# The share of S replaced by Se at which CuInS2 (P-4m2) attains a prescribed extinction coefficient at 193 nm

For CuInS2 (P-4m2), the share of S replaced by Se is to be found at which the extinction coefficient at 193 nm equals 1.63 within 0.02. To this end, a series of calculations is performed in VASP 6.6.1 with r2SCAN (shifted to the B3LYP gap). Runs were possible at 0, 12.5, 62.5 and 87.5 % only, and the discussion below is confined to these settings.

The search begins at 87.5 %, where the result is 1.68.

An extreme setting was chosen for the first run, and the result exceeds the target. Consequently the search is confined to one side of the range. The next run, at 62.5 %, returns 1.56.

It follows that none of the available settings satisfies the criterion. The target of 1.63 lies between the values obtained at 62.5 % and 87.5 %, two neighbouring settings, but each deviates by more than the tolerance. The smaller deviation belongs to 87.5 %, at 1.68. By linear interpolation, the target would be reached at approximately 77 %.